Choice of the share of Sr replaced by Ca for a prescribed mean nearest-neighbour distance of Sr3PbO (Pm-3m)

Calculations with PBE+D3(BJ) (VASP) are used to find the share of Sr replaced by Ca that brings the mean nearest-neighbour distance of Sr3PbO (Pm-3m) to 2.78 Å, within 0.01 Å. Calculations are available only at the following settings: 0, 33.3, 66.7 and 100 %.

Starting at 66.7 %, the calculation returns 2.66 Å. Since the value is too low and its dependence on the setting is unknown, a second point at 0 % is calculated: 2.79 Å. This agrees with the target within the tolerance. The search ends after two runs.